We wish to know the strain along [001] under uniaxial stress at which the volume per atom of PdPtGe2 (Pmc2_1) comes to 16.08 Å³, give or take 0.01 Å³. Calculations with PET-OMAD-S, carried out in UPET 0.3.1, will settle the question. Runs are available at 0, +1, +2 and +3 % only, so the answer must be sought among these settings.

A first calculation at 0 % yields 15.99 Å³. It is known that stretching a crystal usually gives it more volume. With the present result too low, that points us towards +1 %, and the calculation there gives 16.02 Å³.

A straight line through the last two runs reaches the target at about +3.0 %. The nearest available setting is +3 %, which gives 16.08 Å³. This is within the tolerance, so the search stops here.